### A crystal with the wanted elastic constant C12 among crystals of space group P-6m2

Here is how I searched 10 crystals of space group P-6m2 for an elastic constant C12 of 24 GPa, within 4 GPa. The runs used PBEsol in the unnamed code, one candidate at a time. The table lists the volume per atom of every candidate. These values come from earlier calculations.

| candidate | volume per atom (Å³) |
|---|---|
| AgAu2Sn | 21.1 |
| TiCo6Mo | 11.0 |
| Ta4NbC5 | 11.3 |
| TiNi6Si4 | 11.7 |
| InCuAg2 | 17.0 |
| RbGe2AsBr2 | 27.2 |
| Nb6AlSiC4 | 13.0 |
| HfMo3N4 | 10.2 |
| TiV2CN2 | 9.0 |
| HfCrN2 | 9.9 |

I chose by volume per atom. In earlier results for crystals of space group P-6m2, crystals with a larger volume per atom mostly have a lower elastic constant C12.

The first run was for HfMo3N4. It gave an elastic constant C12 of 232 GPa.

Too high. Next was AgAu2Sn, with a larger volume per atom of 21.1 Å³. The result was 103 GPa.

The result was above the target. So I went to a larger volume per atom and chose RbGe2AsBr2 (27.2 Å³). That gave 26 GPa.

RbGe2AsBr2 hits the target at 26 GPa, after three runs.